Which of 9 crystals that contain lanthanum has a formation energy of -0.647 eV/atom, within 0.080 eV/atom? The formation energy is calculated with PBE in the unnamed code for one candidate at a time. Previously calculated mean nearest-neighbour distances of the candidates are as follows.

```
candidate,structure,mean nearest-neighbour distance (Å)
LaAl2BiO6,P-3m1,1.9773
La4MgS6O,P6_3mc,2.5601
La3Ga2TlPb3,P3,3.0240
BaLaCu2O6,P4/mmm,2.1179
SrLa2O4,Cmcm,2.4230
La2BeSb2Te,P-6m2,2.7670
CaLi4LaGe4,C2/m,2.6891
La2AlGa3Ni2,Cmmm,2.6457
La4N3F3,P2/m,2.4399
```

For crystals that contain lanthanum, earlier results indicate that mean nearest-neighbour distances and formation energies mostly rise together. Candidates are chosen accordingly. LaAl2BiO6 is calculated first: -2.464 eV/atom. Below target. La4MgS6O, whose mean nearest-neighbour distance is larger at 2.5601 Å, gives -2.268 eV/atom. The value is too low. La3Ga2TlPb3, with a larger mean nearest-neighbour distance of 3.0240 Å, comes next and gives -0.449 eV/atom. Too high. Next is La2BeSb2Te, with the smaller mean nearest-neighbour distance of 2.7670 Å, giving -0.611 eV/atom. This crystal satisfies the search for -0.647 eV/atom. Total: four runs.